Target: a minimum direct gap of 1.132 eV, within 0.030 eV. The candidates are 8 crystals of the CdI2 type. Their minimum direct gap is calculated one by one with rev-vdW-DF2 in VASP 6.6.1. Earlier calculations supply the formation energy. The table gives it for every candidate.

| candidate | formation energy (eV/atom) |
|---|---|
| PdO2 | -0.523 |
| PtO2 | -0.604 |
| SiSe2 | -0.323 |
| ZnCl2 | -1.239 |
| HfS2 | -1.730 |
| SnO2 | -1.636 |
| GeS2 | -0.334 |
| NiO2 | -0.860 |

The candidates are crystals of the CdI2 type. For such crystals of the CdI2 type, earlier results link a higher formation energy with a smaller minimum direct gap in most cases. The choice relies on this link.

The search starts with SnO2. The result is 1.718 eV. This lies above the target. The search moves to a higher formation energy. The candidate is ZnCl2 (-1.239 eV/atom), and it gives 4.150 eV. For ZnCl2, the value went the wrong way. The rule of thumb failed here. The formation energy alone does not decide. The search continues. To lower the result, SiSe2 is chosen, whose formation energy is higher (-0.323 eV/atom). Its value is 1.065 eV. The last two results define a straight line. It reaches the target at a formation energy of roughly -0.343 eV/atom. GeS2, at -0.334 eV/atom, is the nearest remaining crystal. It yields 1.126 eV. The match is found. The search ends here, after four runs.